We looked for a crystal with a work function of 4.2 eV, give or take 0.1 eV, among 15 films that contain arsenic. Candidates were calculated one by one with PBEsol in VASP 6.6.1. The table below lists the mean nearest-neighbour distance of each candidate, as found in earlier calculations.

```
candidate           crystal structure                     film  mean nearest-neighbour distance (Å)
Cu2As(100)                     P4/nmm                    3.7 Å                                 2.43
B3SbAs2(11-20)                   P3m1                    5.2 Å                                 2.07
AlNi2As(010)                   Pmc2_1                   11.1 Å                                 2.32
TaNbAsP(100)                     Imm2                    6.7 Å                                 2.47
BaPd2As2(100)                  I4/mmm                    6.7 Å                                 2.64
In3Sb2As(11-20)                 P-3m1                    6.2 Å                                 2.87
Ga2AsP(001)                      C2/m                   20.0 Å                                 2.37
NiAs(10-10)                         –   9 Å, As at the surface                                 2.36
MoAs2(100)                       C2/m                    3.9 Å                                 2.53
Ta2WAsN2(10-10)                     –   9 Å, As at the surface                                 2.15
In6Sb4As5P5(11-20)                  –  10 Å, Sb at the surface                                 2.67
BiAs(11-20)                       R3m                    4.2 Å                                 2.77
Fe2As(100)                     P4/nmm                    8.9 Å                                 2.38
In2SbAs(010)                       Cm                    5.7 Å                                 2.85
EuRh2As2(100)                  I4/mmm                    4.0 Å                                 2.48
```

Among films that contain arsenic, a larger mean nearest-neighbour distance has mostly gone with a smaller work function in earlier results, and the search uses that as a guide. Starting with Fe2As(100), we get 4.7 eV. Since that is too high, we pick In6Sb4As5P5(11-20), whose mean nearest-neighbour distance is larger at 2.67 Å. Its result is 4.7 eV. Too high. We move to a larger mean nearest-neighbour distance and try In3Sb2As(11-20) (2.87 Å), which gives 4.3 eV. This is the crystal the search was after, found after three runs.